Finding the thickness of a film with (11-20) faces that gives Cs2O (R-3m) a chosen mean nearest-neighbour distance

This section looks for the thickness of a film with (11-20) faces at which the mean nearest-neighbour distance of Cs2O (R-3m) comes to 2.7103 Å (to within 0.0030 Å). The calculations use r2SCAN in VASP. Runs are possible at 4.1, 6.2, 8.2 and 10.3 Å and at no other settings.

A first calculation at 8.2 Å yields 2.6714 Å.

The result falls short of the target, but it does not tell us which way to go. A second run at 10.3 Å gives 2.7099 Å. The result falls within the tolerance, so no further runs are needed. In all, two runs were made.